# Screening crystals of four elements by elastic constant C44

The question was which of 11 crystals of four elements has an elastic constant C44 of 169.81 GPa, within 6.00 GPa. I calculated the elastic constant C44 one candidate at a time with PET-OMat-S in UPET 0.3.1. Earlier calculations already give the volume per atom of every candidate, listed below.

| candidate | structure | volume per atom (Å³) |
|---|---|---|
| Sc2MnSiN4 | P-6m2 | 11.6 |
| SrZnCuGe2 | I-4m2 | 19.7 |
| Hf2FeAgO6 | R3 | 12.4 |
| Hf6VSiC4 | P-6m2 | 14.8 |
| Ga2InAsP2 | I-4m2 | 23.6 |
| ZrHfTiN3 | P3m1 | 11.2 |
| NaLaW2Se8 | I-4 | 28.8 |
| Mg4TiSiO8 | P3m1 | 11.2 |
| ZrHf4NbN6 | P3m1 | 11.6 |
| Ta3Al2W3C4 | P-3m1 | 13.0 |
| AlIn4As3P2 | R3m | 27.1 |

Among crystals of four elements, a larger volume per atom has mostly gone with a lower elastic constant C44 in earlier results. That steered which candidate I picked next. Ga2InAsP2 came first and gave 46.92 GPa. With the result too low, ZrHfTiN3 came next because of its smaller volume per atom (11.2 Å³). It gave 168.34 GPa. That puts it within the tolerance, so I stopped the search with this crystal.